### Which value of the share of In replaced by Sc gives InCuO2 (R-3m) the required lattice parameter c

We want the share of In replaced by Sc that brings the lattice parameter c of InCuO2 (R-3m) to 17.267 Å, with a tolerance of 0.010 Å. To find it, we run calculations with HSE06 in the unnamed plane-wave code at several settings. For this exercise, a calculation can be done at 0, 33.3, 66.7 and 100 %, but not in between or beyond these values.

Our first try is at 66.7 %, and it comes out at 17.174 Å.
Too low so far. To see which way the value moves, we make a second run at 0 %, which gives 17.342 Å.
A straight line through the last two runs reaches the target at about 30 %. The nearest available setting is 33.3 %, and it gives 17.261 Å.
This meets the target of 17.267 Å within the tolerance, which took three runs in all.

The runs described above are summarised below, from first to last.

| share replaced (%) | c (Å) |
|---|---|
| 66.7 | 17.174 |
| 0 | 17.342 |
| 33.3 | 17.261 |